Choosing the biaxial strain in the (001) plane for a desired volume per atom in SrCl2 (fluorite)

The aim of this search is to find the biaxial strain in the (001) plane at which the volume per atom of SrCl2 (fluorite) reaches 28.45 Å³, within 0.06 Å³. The question is answered with PBE+D3(BJ) calculations in ABINIT. Only the settings 0, +1, +2 and +3 % are available for the runs.

The initial run is made at 0 % and gives 28.01 Å³. So far the value is too low. Since stretching a crystal usually gives it more volume, the next setting should lie on the side that corrects this, and +2 % was chosen. It gave 28.85 Å³. Drawing a straight line through the last two runs places the target near +1.0 %. The closest setting that can be used is +1 %, and there the result is 28.43 Å³. This is close enough to the target to end the search, which took three runs in total.